Using Tersoff in LAMMPS, we look for the strain along [0001] under uniaxial stress at which Si3C (P3m1) reaches a mean nearest-neighbour distance of 2.020 Å, allowing 0.001 Å either way. The available settings are -0.5, 0, +0.5 and +1 %, and no others can be run.

We start at +1 % and get 2.029 Å.

So far the result is too high. The physics helps here: stretching a crystal usually moves its atoms apart. Following that, we go to +0.5 %, which gives 2.026 Å.

Drawing a straight line through the last two results puts the target near -0.50 %. We run the closest setting, -0.5 %, and get 2.020 Å.

That lands within the tolerance, so we are done after three runs.